The aim was to find the strain along [1-100] under uniaxial stress that brings the volume per atom of ZrAl4C4 (P-3m1) to 11.818 Å³, within a tolerance of 0.010 Å³, on the basis of PBE calculations carried out in the unnamed code. Runs can be carried out only at -2, -1, 0, +1 and +2 %, with no intermediate settings.

The first run, at 0 %, gives 11.945 Å³.

It is known that stretching a crystal usually gives it more volume. As the value reached so far is too high, the search moves to the side this points to, where -1 % gives 11.880 Å³.

A straight line through the last two runs reaches the target at about -2.0 %. The nearest available setting is -2 %, which gives 11.816 Å³.

The result lies close enough to 11.818 Å³ to fall within the tolerance, and no further runs are needed.